# Finding the biaxial strain in the (110) plane that gives Na2S (antifluorite) a chosen strain normal to the plane

The target is a strain normal to the plane of -1.9 % for Na2S (antifluorite), within 0.2 %. The setting to vary is the biaxial strain in the (110) plane. Each run uses MACE-MPA-0 in MACE 0.3.16. Only the following settings can be computed: -3, -1.5, +1.5 and +3 %.

The first run is at -1.5 %. It gives 0.9 %.

The value so far is too high. We know that a crystal that is stretched in a plane usually gets thinner across it. The next setting is therefore +3 %. It gives -1.8 %.

This matches the target of -1.9 % within the tolerance. The search ends after two runs.